## Adjustment of biaxial strain in the (10-10) plane to set the band gap of Al2SbP (R3m)

Calculations with GLLB-SC in GPAW were used to find the biaxial strain in the (10-10) plane giving Al2SbP (R3m) a band gap of 1.044 eV, within 0.020 eV. Before these calculations, the structures had been relaxed with PBEsol. No runs were possible between or beyond the listed settings, which were -1.5, -1, -0.5 and 0 %.

The run at 0 % came first and gave 1.164 eV. After the first run at an extreme setting gave a value that was too high, the search was limited to settings on one side. The result for −0.5 % was 1.086 eV.

A linear estimate from the last two runs put the target at about −0.77 %. The run was made at −1 %, the nearest available, and gave 1.001 eV. The search ended without a match. The settings −1 % and −0.5 % are neighbours, and their results bracketed 1.044 eV, yet both fell outside the tolerance. The nearest was −0.5 %, at 1.086 eV. Linear interpolation between them placed the target at about −0.75 %.